I sought the volume per atom at which the pressure of BePt (rock salt) reaches 1.3 GPa within 2.0 GPa, using PBE calculations in the unnamed code. Calculations can be carried out only at the following settings: 11.166, 11.927, 12.307, 12.696, 13.069, 13.45 and 13.957 Å³.

I started the search at 11.927 Å³, which gave 11.3 GPa.

Given that a smaller volume means a higher pressure, and that the value so far was too high, the appropriate next setting was 12.307 Å³. At this setting I found 5.2 GPa.

From a linear estimate through the last two points, the target should lie at roughly 12.55 Å³. I chose 12.696 Å³ as the nearest available setting, which gave 0.0 GPa.

With this value inside the tolerance, I stopped the search after three runs in total.